## Searching crystals that contain silicon for a target elastic constant C44

We want a crystal among 11 crystals that contain silicon whose elastic constant C44 is 44.1 GPa to within 2.0 GPa. Each candidate is calculated separately with PET-OMAD-S in UPET 0.3.1. The table lists the volume per atom of each candidate, taken from earlier calculations.

```
candidate,volume per atom (Å³)
LiAg2Si (Heusler),14.66
Ta3SiC4 (P-43m),12.97
Zr3Si3N8 (P-6),13.49
TiWSi2 (P-6m2),14.61
Si7Ge (P-4m2),20.32
V3Si (Pm-3n),12.52
Si2Ge2SnC (I-4m2),18.81
SrAlSiH (P3m1),18.37
SiSn (P-6m2),26.88
MoSiAs (P4/nmm),15.08
Si3Ge4Pb (P3m1),23.50
```

The choice follows a trend from earlier results for crystals that contain silicon: where the volume per atom is larger, the elastic constant C44 is mostly lower.

The search starts with Ta3SiC4, which yields 83.7 GPa. The result lies above the target. A crystal with a larger volume per atom comes next, SrAlSiH (18.37 Å³), and gives 43.5 GPa. This is the crystal the search was looking for. It took two runs.